We want to find which of 13 crystals of space group P4/mmm has an elastic constant C13 of 150 GPa, within 2 GPa. We calculate the elastic constant C13 for one candidate at a time with MEAM in LAMMPS.

Earlier calculations give the mean nearest-neighbour distance of each candidate, as listed below.

| candidate | mean nearest-neighbour distance (Å) |
|---|---|
| MnCo7 | 2.43 |
| Mn4Co3Ni | 2.46 |
| MnFeCo6 | 2.50 |
| Fe3CoNi2 | 2.47 |
| MnFe3Ni12 | 2.51 |
| Fe9Co5Ni2 | 2.46 |
| MnFe2Ni3 | 2.50 |
| MnFe2Ni9 | 2.51 |
| FeCo6Ni7 | 2.45 |
| Mn3Fe13 | 2.49 |
| MnFe5CoNi | 2.47 |
| Fe2Co3Ni5 | 2.45 |
| MnFe2Ni2 | 2.51 |

The choice follows a trend from earlier results. In crystals of space group P4/mmm, the elastic constant C13 is mostly lower when the mean nearest-neighbour distance is larger.

The search opens with Mn4Co3Ni, which gives 165 GPa. With the result above the target, we turn to a larger mean nearest-neighbour distance. The candidate Fe3CoNi2 has a mean nearest-neighbour distance of 2.47 Å and gives 150 GPa. The result falls within the tolerance, so this is the crystal the search is after.